### Target mean nearest-neighbour distance for LiGa2Pd (Heusler): search over pressure

Task: find the pressure at which the mean nearest-neighbour distance of LiGa2Pd (Heusler) reaches 2.5179 Å, within 0.0040 Å. Each run calculates the mean nearest-neighbour distance with LDA in GPAW 26.7.0. Calculations can be run at 0, 5, 10 and 15 GPa and at no other settings.

The search starts at 0 GPa with a result of 2.6067 Å.

With the value too high, the search moves toward 5 GPa because pressure usually brings the atoms closer together. That run gives 2.5722 Å.

The linear estimate from the last two runs is about 12.9 GPa. The next run uses the nearest available setting, 15 GPa, and gives 2.5190 Å.

This is within the tolerance, so the search ends.